The biaxial strain in the (001) plane is varied until the volume per atom of ZrTiO4 (Cm), calculated with PBEsol in VASP, lies within 0.020 Å³ of 13.486 Å³. The choice is limited to 0, +1, +2 and +3 %, since runs are possible only there.

Starting at 0 %, the value is 13.193 Å³. +1 % comes next and gives 13.352 Å³. It was chosen because the value so far is too low and stretching a crystal usually gives it more volume. Through the last two results, a straight line meets the target at about +1.8 %, so the next run is at +2 %. It gives 13.498 Å³. This meets the target of 13.486 Å³ within the tolerance after three runs.